# Finding a crystal among crystals of four elements that has the wanted elastic constant C13

The aim is to find, among 12 crystals of four elements, one with an elastic constant C13 of 77.4 GPa, within 3.0 GPa. We calculate the elastic constant C13 for one candidate at a time with PET-OMat-S in UPET. Earlier calculations give the mean nearest-neighbour distance of each candidate, listed below.

| candidate | mean nearest-neighbour distance (Å) |
|---|---|
| CaMnBiAs (I4/mmm) | 2.87 |
| Zn3HgSeS3 (P3m1) | 2.40 |
| Mn6AlAgC2 (P4/mmm) | 2.09 |
| Mg3Hg3Te5Se (P3m1) | 2.80 |
| Cs2BaZrS4 (P-3m1) | 3.00 |
| Al2Ga3InN6 (P31m) | 1.95 |
| K3BaSe2I (P4/mmm) | 3.38 |
| VSiSnC (P3m1) | 2.09 |
| VSnBC (P3m1) | 2.02 |
| Al5GaSb3As3 (P3m1) | 2.55 |
| ZrTaCoSi2 (I-4m2) | 2.50 |
| Cd5HgTeSe5 (P3m1) | 2.71 |

In earlier results for crystals of four elements, the ones with a larger mean nearest-neighbour distance have mostly had a lower elastic constant C13. We use this to pick the next candidate.

1. The first candidate is VSnBC, with an elastic constant C13 of 17.0 GPa.
2. The result is below the target, so the next candidate should have a smaller mean nearest-neighbour distance. Al2Ga3InN6, with 1.95 Å, comes out at 78.4 GPa.

That fits, so the search stops with this crystal.